Which share of Pd replaced by Ni puts the density of Ti5Pd3Si8 (Pm) where I want it

I am searching for the share of Pd replaced by Ni that brings the density of Ti5Pd3Si8 (Pm) to 5.66 g/cm³, within 0.03 g/cm³. Each run is a PBEsol calculation in VASP 6.6.1. I can only run the calculations at 0, 33.3, 66.7 and 100 %.

Run 1 at 33.3 %: 5.41 g/cm³. Below target. One run is not enough to choose a direction, so next is 0 %, giving 5.64 g/cm³. Good enough: the result is within tolerance, and I made two runs in total.